This search finds the biaxial strain in the (001) plane that gives Sn (diamond) a volume per atom of 37.343 Å³, within 0.050 Å³. Each run is a PET-OMat-S calculation in UPET. No setting other than -1.5, -0.75, 0, +0.75 and +1.5 % can be run.

A first calculation at 0 % returns 36.816 Å³.

The value so far is too low. Since stretching a crystal usually gives it more volume, the next run uses +1.5 %, which gives 37.327 Å³. This is within the tolerance, so the search ends.